Among 10 crystals of space group P4/mmm, the aim was a volume per atom of 19.9 Å³ to within 1.0 Å³. Each candidate was calculated in turn with r2SCAN+rVV10 in the unnamed plane-wave code. Below is the mean atomic mass of each candidate, which was known before the search.

| candidate | mean atomic mass (u) |
|---|---|
| GaAl3N4 | 25.84 |
| GeSnH6 | 24.67 |
| Tl2PbCl4 | 108.25 |
| ZrPbI6 | 132.48 |
| YBeCl5 | 39.31 |
| CsAsH4 | 35.31 |
| Ba2HfO4 | 73.88 |
| CaSiH6 | 9.28 |
| AuSbCl4 | 76.76 |
| SbAsSe4 | 85.43 |

Earlier results for crystals of space group P4/mmm showed that those with a higher mean atomic mass mostly had a larger volume per atom, and this guided the choice. For the first candidate, CsAsH4, the volume per atom came out as 13.6 Å³. The result was below the target, so Ba2HfO4 came next, at a higher mean atomic mass of 73.88 u. It gave 20.2 Å³. This was the crystal being looked for, and the search ended there.